Among 12 crystals of space group Fm-3m, we search for one with a band gap of 2.944 eV within 0.300 eV, calculating each candidate separately with GLLB-SC in GPAW. The calculations used crystal structures that had been relaxed beforehand with PBEsol. The mean atomic mass is already known for each candidate and is listed in the table below.

\begin{tabular}{lr}
\hline
candidate & mean atomic mass (u) \\
\hline
Cs2AgSbF6 & 61 \\
Cs2NaYBr6 & 86 \\
Sr2TiSnO6 & 44 \\
K2SeBr6 & 71 \\
Rb2PdF6 & 43 \\
Cs2AgSbBr6 & 97 \\
Cs2AgSbI6 & 126 \\
NaSbF6 & 32 \\
Cs2TeI6 & 128 \\
Cs2AgSbCl6 & 71 \\
KSbF6 & 34 \\
K2GaAgF6 & 37 \\
\hline
\end{tabular}

The next candidate was chosen using a trend from earlier results for crystals of space group Fm-3m: a higher mean atomic mass mostly goes with a smaller band gap. Starting with KSbF6, the calculated band gap is 9.823 eV. The result is above the target, so we choose a crystal with a higher mean atomic mass, namely Cs2AgSbI6 (126 u). It gives 0.629 eV. From a straight line through the last two results, the target should lie at a mean atomic mass of about 103 u. Cs2AgSbBr6, at 97 u, is the nearest of those left and gives 1.496 eV. A linear estimate from the last two results points to a mean atomic mass of about 49 u. The closest remaining candidate is Sr2TiSnO6, with 44 u, which gives 5.588 eV. Since the value is too high, the next candidate is K2SeBr6, with a higher mean atomic mass of 71 u. Its result is 2.871 eV. The result matches the target of 2.944 eV within the tolerance, so this crystal is the one sought.